Here is a search problem. For AlB7N8 (Cm), at which biaxial strain in the (001) plane does the mean nearest-neighbour distance come to 1.583 Å within 0.001 Å? The runs use GFN1-xTB in tblite. The available settings are limited to 0, +1, +2 and +3 %.

We start at 0 %. The result is 1.578 Å. So far the result is too low. Here it helps that stretching a crystal usually moves its atoms apart. Following that, we move to +2 %, which gives 1.586 Å. A linear estimate from the last two runs puts the target at roughly +1.2 %. The nearest setting we can use is +1 %, which gives 1.583 Å. This is within the tolerance, so the search ends here.